To find the biaxial strain in the (11-20) plane that gives ZnS (wurtzite) a minimum direct gap of 2.26 eV within 0.02 eV, I ran PBEsol calculations in GPAW. The available settings for runs are -3, -1.5, 0, +1.5 and +3 %, and no others.

At 0 %, the first run gives 2.16 eV. The value is too low. With only one run the direction is unknown, so I tried +1.5 %, which gives 1.97 eV. The last step increased the distance to the target. At -3 %, on the other side, the result is 2.25 eV. That is close enough to 2.26 eV, so no further runs are needed.